# Searching crystals of three elements for a given band gap

Which of the 10 crystals of three elements has a band gap of 2.402 eV, give or take 0.100 eV? I checked one candidate at a time with LDA calculations in GPAW. For the geometries, I used structures relaxed with PBE.

The mean atomic mass was already known for every candidate, as listed below.

\begin{tabular}{lrr}
\hline
candidate & structure & mean atomic mass (u) \\
\hline
ZnGeP2 & I-42d & 50.0 \\
TaNb3Bi4 & Pmm2 & 161.9 \\
Pt4Si3Ge & Pm & 117.2 \\
ZnIn2O4 & spinel & 51.3 \\
Si3SnO8 & Immm & 27.6 \\
KNaCl2 & R-3m & 33.2 \\
SiGeSn & Pm & 73.1 \\
Ta3NbC4 & Pmmm & 85.5 \\
CeCu2Ge2 & I4/mmm & 82.5 \\
TlSbO3 & R-3 & 74.8 \\
\hline
\end{tabular}

To choose, I relied on what earlier results show for crystals of three elements: where the mean atomic mass is higher, the band gap is mostly smaller.

I started with Ta3NbC4, which gave 0.000 eV. Since the result was too low, I moved to a crystal with a lower mean atomic mass, Si3SnO8 (27.6 u), and got 2.995 eV. A straight line through the last two results puts the target at a mean atomic mass of about 39.1 u. Of the candidates left, KNaCl2 comes nearest (33.2 u), and it gave 4.540 eV. Against the rule of thumb, KNaCl2 took the result further from the target, which shows that the mean atomic mass isn't all that matters. With the result too high, TlSbO3 came next because of its higher mean atomic mass (74.8 u). It gave 2.387 eV. That puts it within the tolerance, so I stopped the search with this crystal.